**Finding the pressure that gives TaCr5N6 (P-6m2) the wanted volume per atom**

The aim is to find the pressure at which TaCr5N6 (P-6m2) reaches a volume per atom of 8.55 Å³, to within 0.01 Å³. We use PBE calculations, run in VASP 6.6.1. Calculations are only available at the following settings: 0, 3, 6 and 12 GPa.

The first run, at 0 GPa, gives 8.62 Å³.

The value so far is too high. Since pressure lowers the volume per atom, the next setting to try is 3 GPa, which gave 8.55 Å³. That is within the tolerance, so the search stops here.